Among 11 crystals that contain bismuth, I wanted one with an elastic constant C13 of 87 GPa, to within 4 GPa. The elastic constant C13 was calculated with MACE-MPA-0 in MACE 0.3.16 for one candidate at a time. From earlier calculations I have the volume per atom for every candidate:

<table>
<tr><th>candidate</th><th>volume per atom (Å³)</th></tr>
<tr><td>NaLi6BiO6 (R-3m)</td><td>11.067</td></tr>
<tr><td>CoNiSi2Bi2 (R3m)</td><td>18.591</td></tr>
<tr><td>AlInBiP (R3m)</td><td>29.542</td></tr>
<tr><td>Sr2AlBiO6 (P4/mmm)</td><td>13.479</td></tr>
<tr><td>ZrZn4Bi2As2 (P4/mmm)</td><td>23.521</td></tr>
<tr><td>LaAl2BiO6 (P-3m1)</td><td>13.391</td></tr>
<tr><td>Li4InAg2Bi (R3m)</td><td>19.076</td></tr>
<tr><td>NiBi4 (P4/nbm)</td><td>27.718</td></tr>
<tr><td>Sc2FeBiO6 (R3)</td><td>12.788</td></tr>
<tr><td>Zn3BiAs2P (P-6m2)</td><td>27.826</td></tr>
<tr><td>Al3BiO6 (R3)</td><td>10.316</td></tr>
</table>

I chose the next candidate using a trend from earlier results for crystals that contain bismuth: where the volume per atom is larger, the elastic constant C13 is mostly lower.

1. I started with ZrZn4Bi2As2, which gives 39 GPa.
2. Too low. I moved to Sr2AlBiO6, whose volume per atom is smaller at 13.479 Å³, and got 69 GPa.
3. To bring the value up I chose Al3BiO6, with a smaller volume per atom (10.316 Å³). It gives 85 GPa.

That matches the target of 87 GPa within the tolerance, so this crystal is the one, found after three runs.